The goal was to identify which of 9 crystals of space group P6_3/mmc has a mean nearest-neighbour distance of 2.578 Å to within 0.030 Å. For this purpose, the mean nearest-neighbour distance was calculated with PET-MAD-S 1.6 in UPET 0.3.1, one candidate after another. As a guide to the search, the table below lists the mean atomic mass of each candidate, which is already known.

```
candidate,mean atomic mass (u)
GaInO2,54.1
LiAuS,78.7
SrIn2,105.8
ZnTe,96.5
NaNbS2,45.0
CdTe,120.0
AlCuSe2,62.1
GeO2,34.9
HgTe,164.1
```

The choice of candidates was guided by earlier results for crystals of space group P6_3/mmc, in which a higher mean atomic mass mostly goes together with a larger mean nearest-neighbour distance.

For the first candidate, SrIn2, we obtain a mean nearest-neighbour distance of 3.116 Å.

The value exceeds the target, and we therefore selected NaNbS2, whose mean atomic mass of 45.0 u is lower. Its calculation gives 2.581 Å.

With agreement within the tolerance, this crystal is the one sought, found after two runs.